Using PBE+D3(BJ) in GPAW 26.7.0, I searched for the biaxial strain in the (0001) plane at which the calculated mean nearest-neighbour distance of ZrTe2 (CdI2 type) equals 2.8827 Å to within 0.0006 Å. Calculations can be carried out only at the following settings: -0.5, 0, +0.5 and +1 %.

I started the search at 0 %, which gave 2.8811 Å.

Given that stretching a crystal usually moves its atoms apart, and that the value so far was too low, the appropriate next setting was +0.5 %. At this setting I found 2.8841 Å.

No available setting reached the target. The neighbouring settings 0 % and +0.5 % gave results on either side of 2.8827 Å, but neither fell within the tolerance. The closer of the two was +0.5 %, with 2.8841 Å, and a linear interpolation between them places the target at about +0.27 %.